Our question is which of 14 crystals of space group Cm has a shear modulus equal to 152.8 GPa, within a tolerance of 5.0 GPa. We answer it by calculating one candidate at a time, with PET-OMAD-S in UPET 0.3.1.

We start from earlier calculations, which provide the mean nearest-neighbour distance of each candidate. The following table summarizes them.

| candidate | mean nearest-neighbour distance (Å) |
|---|---|
| Si8Ge6SnC | 2.267 |
| Zr2TaNbN4 | 2.202 |
| Ti5Se3S | 2.501 |
| MgHgS2 | 2.476 |
| Y2GaN3 | 2.096 |
| Al7Sb4As3 | 2.531 |
| Ga3In3SbAs2P3 | 2.474 |
| Ga4B3P7 | 2.095 |
| In2Sb2Te5Se | 2.903 |
| Si10GeC | 2.205 |
| Al6AsP5 | 2.374 |
| Zr5HfC3N3 | 2.286 |
| ZnHg3Te2Se2 | 2.609 |
| KLiAg6Se4 | 2.678 |

For crystals of space group Cm, earlier results suggest a simple rule: where the mean nearest-neighbour distance is larger, the shear modulus is mostly lower. We let this rule guide the search.

To begin with, we calculate In2Sb2Te5Se and find a shear modulus of 16.6 GPa. This is too low, so we next choose a crystal with a smaller mean nearest-neighbour distance: Zr2TaNbN4, whose mean nearest-neighbour distance is 2.202 Å. It gives 149.4 GPa. Its value matches the target of 152.8 GPa within the tolerance, so this crystal is the one we sought.